Task: find the pressure at which Pb6Se5S (C2/m) has a volume per atom of 28.3 Å³ (tolerance 0.1 Å³). Calculations are run with PBE in GPAW 26.7.0. Only the settings 0, 1, 2 and 4 GPa are available for calculation.

At 0 GPa, 29.4 Å³ is obtained.

Result so far: too high. It is known that pressure lowers the volume per atom. Accordingly, 2 GPa was run next and gave 28.3 Å³.

This falls within the tolerance, so no further settings were tried.